Among 15 crystals that contain tin, one with a band gap of 5.40 eV within 0.20 eV is sought. Each candidate is calculated separately using TASK in GPAW. All structures used here had previously been relaxed with r2SCAN. For all candidates the mean atomic mass is known in advance. The values are:

\begin{tabular}{lrr}
\hline
candidate & structure & mean atomic mass (u) \\
\hline
TiSnPb2O6 & Fm-3m & 67.7 \\
SnO & rock salt & 67.4 \\
Si3SnO8 & Cmmm & 27.6 \\
Ge3SnTe4 & C2/m & 105.9 \\
HfSiSn2O8 & Immm & 47.7 \\
SiGeSn2O8 & I-4 & 38.8 \\
CaSnO3 & R-3 & 41.4 \\
Sn2Pb2TeSe3 & P4/mmm & 127.0 \\
Mg3ZnSn2O8 & R-3m & 36.0 \\
TiGeSn2O8 & Cmm2 & 40.5 \\
Si7Sn5 & P3m1 & 65.8 \\
ZrPdSn & half-Heusler & 105.5 \\
SnPb2Te2Se & P-3m1 & 144.5 \\
ZnCdSnPbAs4 & I-4 & 100.4 \\
Ge3SnO8 & C2/m & 38.7 \\
\hline
\end{tabular}

Earlier results for crystals that contain tin show that those with a higher mean atomic mass mostly have a smaller band gap. This was used to guide the choice.

1. SnO is calculated first. Its band gap is 0.00 eV.
2. The value is under the target. Next is Si3SnO8, whose mean atomic mass is lower, at 27.6 u. The result is 5.48 eV.

The result for Si3SnO8, 5.48 eV, meets the target of 5.40 eV. In total two runs were needed.